# Selection from crystals of three elements by effective electron mass

Which of 9 crystals of three elements has an effective electron mass of 0.72 mₑ, within 0.01 mₑ? Candidates are calculated one after another with r2SCAN+D3(BJ) in GPAW. Relaxation of the crystal structures had been carried out with PBEsol in advance.

Values of band gap already calculated for the candidates are collected in the following table.

| candidate | structure | band gap (eV) |
|---|---|---|
| ZnHgSe2 | P3m1 | 0.36 |
| Al2InN3 | I-4m2 | 2.23 |
| CaBe2Sb2 | P-3m1 | 0.49 |
| K2BrCl | P4/mmm | 5.44 |
| CaBe2As2 | P-3m1 | 0.96 |
| CaBe2P2 | P-3m1 | 0.99 |
| Cd3HgS4 | P-4m2 | 1.08 |
| BaSrCl4 | P4/mmm | 5.64 |
| Al2InAs3 | I-4m2 | 1.61 |

For crystals of three elements, earlier calculations indicate that the effective electron mass is mostly larger where the band gap is larger. Candidates are selected with this in mind.

Al2InAs3 is calculated first, giving 0.10 mₑ.

This is too low, so a crystal with a larger band gap is taken next: BaSrCl4, with 5.64 eV. It gives 0.72 mₑ.

With two runs made in total, this crystal is identified as the one sought.